## Matching a wanted density within a set of crystals that contain scandium

Among 10 crystals that contain scandium, we look for one with a density of 4.9 g/cm³, to within 0.1 g/cm³. Calculations use SevenNet-0 in SevenNet 0.13.0, one candidate per run. The mean atomic masses of all candidates are available beforehand and listed here:

| candidate | mean atomic mass (u) |
|---|---|
| La2ScAlO6 (P4/mcc) | 45 |
| YScInN3 (I4mm) | 48 |
| Sc2Ge2O7 (C2/m) | 32 |
| Y3ScIn4O12 (R3) | 48 |
| ScGa2InO6 (P3m1) | 40 |
| KScZr2O6 (Amm2) | 36 |
| Sc3FeBC3 (Cm) | 30 |
| ScAlGa2O6 (P1) | 31 |
| Sc4ZrHfO10 (Amm2) | 38 |
| Sc2AlIn2N5 (Imm2) | 42 |

We choose candidates with one rule in mind: in earlier results for crystals that contain scandium, those with a higher mean atomic mass mostly had a higher density.

First up is Y3ScIn4O12, which gives 5.8 g/cm³. The last value is too high. A lower mean atomic mass points to ScGa2InO6, at 40 u, which gives 5.5 g/cm³. That result is too high, so a crystal with a lower mean atomic mass comes next: Sc4ZrHfO10, whose mean atomic mass is 38 u. It gives 4.6 g/cm³. The search comes up empty this time. Every result so far, together with the rule we followed, points to a mean atomic mass between 38 u and 40 u for the wanted crystal. Yet no untried candidate has a value in that window. Sc4ZrHfO10 came closest, with 4.6 g/cm³.